The aim is to find the biaxial strain in the (0001) plane at which AgAu2Sn (P-6m2) has a density of 12.571 g/cm³, to within 0.010 g/cm³. The runs use LDA in VASP 6.6.1. We can only run the calculations at -2, -1, 0, +1 and +2 %.

At +1 %, the first result is 12.489 g/cm³. The value so far is too low. Since stretching a crystal usually lowers its density, we move to −1 %, which gives 12.565 g/cm³. The result matches the target within the tolerance, so we stop here.